## Finding the biaxial strain in the (10-10) plane that gives CaCdF4 (R-3m) a target band gap

Here I determine, with LDA calculations in GPAW, the biaxial strain in the (10-10) plane at which CaCdF4 (R-3m) has a band gap of 3.89 eV within 0.01 eV. Before these calculations, the structures were relaxed with PBE. My calculations cover 0, +0.75, +1.5 and +2.25 % and nothing else.

I start at 0 %, which gives 3.95 eV. At the extreme setting used first, the computed value is too high. The remaining settings lie on a single side, and +1.5 % is taken next. It gives 3.86 eV. A straight line through the last two runs reaches the target at about +1.00 %. The nearest available setting is +0.75 %, which gives 3.91 eV. The search ends without a match. The target, 3.89 eV, falls between the results for the neighbouring settings +0.75 % and +1.5 %, and neither result is within the tolerance. My best run is +0.75 %, with 3.91 eV. A linear estimate between the two gives about +1.05 %.

I collect the runs from this section in the following table, in chronological order.

| strain (%) | band gap (eV) |
|---|---|
| 0 | 3.95 |
| 1.5 | 3.86 |
| 0.75 | 3.91 |